# Selecting from crystals of three elements by density

Which of the 9 crystals of three elements reaches a density of 7.093 g/cm³, within 0.400 g/cm³? To answer this, r2SCAN calculations in GPAW are run for one candidate at a time. Each candidate's mean atomic mass, known beforehand, appears in the table below.

```
candidate          mean atomic mass (u)
TaSi3Ge4 (P-43m)                     69
NbRhO4 (I4_1md)                      43
ScPt3B (Pm-3m)                      128
CdPbS2 (I4/mcm)                      96
GeSn14C (F-43m)                     109
Li2AgSb (Heusler)                    61
NaPt3C (P6/mmm)                     124
Ge4P7N (R3)                          43
AlBN2 (P-4m2)                        16
```

For crystals of three elements, earlier results point to a link: a higher mean atomic mass usually comes with a higher density. The search uses this as a guide. The search opens with NaPt3C, which gives 14.020 g/cm³. The value lies above the target, so the search turns to a lower mean atomic mass and takes Li2AgSb, at 61 u. This gives 5.715 g/cm³. A straight line through the last two results puts the target at a mean atomic mass of about 71 u. Of those left, TaSi3Ge4 comes nearest (69 u), and it gives 5.074 g/cm³. Against the rule of thumb, TaSi3Ge4 takes the result further from the target. The mean atomic mass alone does not decide, and the search goes on. Since the result is below the target, the next candidate has a higher mean atomic mass. The choice is CdPbS2 (96 u), which gives 7.025 g/cm³. With this result, the crystal sought has been found.